The mean nearest-neighbour distance of crystals that contain rubidium compared with a target value

Which of 12 crystals that contain rubidium has a mean nearest-neighbour distance of 2.713 Å, within 0.050 Å? The mean nearest-neighbour distance is calculated for one candidate at a time, with MACE-MPA-0 in MACE. The mean atomic mass of each candidate is already known and is listed below.

| candidate | mean atomic mass (u) |
|---|---|
| RbCaInP2 (P-4m2) | 60 |
| RbSmS2 (R-3m) | 75 |
| Rb2Pd3Te4 (Fddd) | 111 |
| RbScZnN2 (P-4m2) | 45 |
| RbLiTe2 (P6_3/mmc) | 87 |
| Rb2PtH4 (I4/mmm) | 53 |
| RbVCl3 (P6_3/mmc) | 49 |
| CsRbK2Nb4O12 (I4/mmm) | 43 |
| RbYb2TlSe2S2 (R3m) | 107 |
| RbSn2P3O12 (R-3) | 34 |
| RbNa2BO3 (Pmmn) | 27 |
| RbKLa2Te4 (C2/m) | 114 |

Among crystals that contain rubidium, a higher mean atomic mass has mostly been found together with a larger mean nearest-neighbour distance in earlier results, and the selection was guided accordingly.

The first candidate is RbScZnN2, and its mean nearest-neighbour distance comes out as 2.318 Å. The last value lies below the target. Moving to a higher mean atomic mass, RbSmS2 (75 u) is calculated, and 2.974 Å is obtained. A straight line through the last two results puts the target at a mean atomic mass of about 63 u. Of the remaining candidates, RbCaInP2 comes closest (60 u), and it gives 2.885 Å. Since the value is too high, a candidate with a lower mean atomic mass is chosen. RbVCl3 (49 u) gives 2.697 Å. The target of 2.713 Å is matched within the tolerance by this crystal, and the search was closed after four runs.